# Screening crystals of three elements by band gap

This part records a search among 11 crystals of three elements for a band gap of 6.172 eV, within 0.100 eV. Each candidate was calculated on its own with HSE06 in VASP. Before these calculations, the crystal structures were relaxed with LDA.

Here are the candidates with their mean atomic mass, which I had before the search.

\begin{tabular}{lr}
\hline
candidate & mean atomic mass (u) \\
\hline
TiSi2O6 (C222) & 22 \\
K5TeCl3 (P-62m) & 48 \\
ScGaN2 (P3m1) & 36 \\
Ca4SiBr4 (P-43m) & 56 \\
Hf3TiO8 (Cmmm) & 59 \\
LuInN2 (P3m1) & 79 \\
InAlN2 (I-42d) & 42 \\
Al3Ga2Sb5 (R3m) & 83 \\
Gd2SO2 (P-3m1) & 76 \\
MoTe3O12 (Im-3m) & 42 \\
Si3Ge3N8 (Pm) & 30 \\
\hline
\end{tabular}

Earlier results show that, among crystals of three elements, a higher mean atomic mass mostly goes with a smaller band gap. This guided which candidate I tried next. I started with Ca4SiBr4, whose band gap came out as 1.143 eV. That is too low, so I moved to a crystal with a lower mean atomic mass: TiSi2O6, at 22 u. It gave 6.153 eV. The value is close enough to 6.172 eV, so this crystal is the one I wanted, found after two runs.